# Choosing a crystal with a set maximum zone-centre phonon frequency without LO shift from a group of crystals of space group I-4

Among 8 crystals of space group I-4, the aim was to find one with a maximum zone-centre phonon frequency without LO shift of 374.4 cm⁻¹, within 5.0 cm⁻¹. Each candidate was calculated separately with PET-OMat-S in UPET 0.3.1. The mean atomic mass of each candidate was already known and is listed in the following table.

\begin{tabular}{lr}
\hline
candidate & mean atomic mass (u) \\
\hline
Sc2AlGaN4 & 30.33 \\
LiAlSn2P4 & 49.40 \\
NaGe2BiP4 & 62.64 \\
Pd3P & 87.56 \\
Al5SbP4 & 38.06 \\
LiGe2BiP4 & 60.63 \\
MnCuAgSiTe4 & 95.60 \\
KGe2BiP4 & 64.65 \\
\hline
\end{tabular}

For crystals of space group I-4, earlier results had shown that a higher mean atomic mass mostly went with a lower maximum zone-centre phonon frequency without LO shift. The next candidate was chosen with this in mind.

I started with Pd3P, which gave 327.2 cm⁻¹.

The value was too low. The next candidate therefore had a lower mean atomic mass: KGe2BiP4, with 64.65 u, which gave 377.9 cm⁻¹.

Since this was close enough to 374.4 cm⁻¹, this crystal was the one looked for and the search ended after two runs.